**Reaching a target uniaxial stress for SiC (zinc blende) by adjusting the strain along [111] under uniaxial stress**

Our task concerns SiC (zinc blende). We look for the strain along [111] under uniaxial stress at which its uniaxial stress is -8.0 GPa, within 2.0 GPa. The calculations use PET-OMat-S and run in UPET. Keep in mind that only a few settings are available. They are -3, -1.5, +1.5 and +3 %.

Let us start with -3 %. The result is -16.2 GPa.

The current value is too low. Here the physics helps, since more stretching needs more tensile stress. The next setting is therefore +1.5 %. It gives 7.4 GPa.

From the last two runs, a linear estimate gives about -1.4 %. The nearest available setting is -1.5 %. It yields -7.9 GPa.

This result is within the tolerance. No more runs are needed.

Here are all the runs from this text, one per row, in the order they were made.

| strain (%) | uniaxial stress (GPa) |
|---|---|
| -3 | -16.2 |
| 1.5 | 7.4 |
| -1.5 | -7.9 |